At which biaxial strain in the (001) plane does the strain normal to the plane of Ge2Se3S (C2) reach -1.547 %? We allow a tolerance of 0.300 % and find the answer with SevenNet-0 calculations in SevenNet. We cannot choose any setting we like here. The only ones we can run are -2.4, -1.2, +1.2 and +2.4 %.

The search starts at -2.4 %, where the result is 2.734 %. The value so far is too high. We know that a crystal that is stretched in a plane usually gets thinner across it, so the next setting should lie on the side this points to. We try -1.2 %, which gives 1.354 %. A straight line through the last two runs reaches the target at about +1.3 %. The nearest setting available is +1.2 %, and it gives -1.349 %. Because this is within the tolerance, the search is finished after three runs.

To keep track of the steps, all runs are collected here in the order they were carried out.

| strain (%) | normal strain (%) |
|---|---|
| -2.4 | 2.734 |
| -1.2 | 1.354 |
| 1.2 | -1.349 |